Using MACE at the MACE-MPA-0 level, I search 12 crystals that contain oxygen for a Young's modulus of 150.94 GPa, with a tolerance of 6.00 GPa, calculating one candidate at a time.

Earlier calculations give the volume per atom for each candidate, as summarised below.

```
candidate     structure  volume per atom (Å³)
Hf4SnO10           C2/m                10.950
ScPb2SbO6        P4/mmm                13.838
Ba2SrZrSn2O9       P3m1                14.652
GdGa3O6            C2/m                12.854
Y2SeO2            P-3m1                17.654
Cu2SO             P-4m2                13.947
HfSiSn2O8          C2/m                11.326
La2AlBiO6           R-3                14.025
Ba2RuPbO6        P4/mmm                15.203
Sc4ZnCdO8         F-43m                12.771
Ta3NbN4O4            Cm                13.921
YAl2InO6          P-3m1                11.680
```

Among crystals that contain oxygen, a larger volume per atom has mostly gone with a lower Young's modulus in earlier results, and I rely on this to choose among the candidates.

1. I begin with HfSiSn2O8 and find a Young's modulus of 262.18 GPa.
2. The value lies above the target, so I select La2AlBiO6, with a larger volume per atom of 14.025 Å³. I find 100.33 GPa.
3. A linear estimate from the last two points gives a volume per atom of about 13.181 Å³. I therefore calculate GdGa3O6, with 12.854 Å³ the closest remaining, and get 142.04 GPa.
4. Drawing a straight line through the two most recent results, I place the target at a volume per atom of about 12.604 Å³. Among those left, Sc4ZnCdO8 (12.771 Å³) lies nearest and gives 153.51 GPa.

This crystal is the one sought, as its value is close enough to 150.94 GPa to meet the tolerance.